Control of the refractive index at 589 nm with excitons of SiS2 (P2_1/c) through the pressure

At what pressure does the refractive index at 589 nm with excitons of SiS2 (P2_1/c) come to 2.47, within 0.02? Calculations with HSE06+BSE in VASP provide the answer. I took the structures from an earlier relaxation with HSE06+D3. Only a fixed set of settings could be run, namely 0, 2, 4 and 8 GPa.

At 0 GPa, the first calculation yielded 2.26.

At the extreme setting used first, the result came out too low. This left settings on one side only, and the following run, at 4 GPa, gave 2.46. This falls within the tolerance, and the search was complete.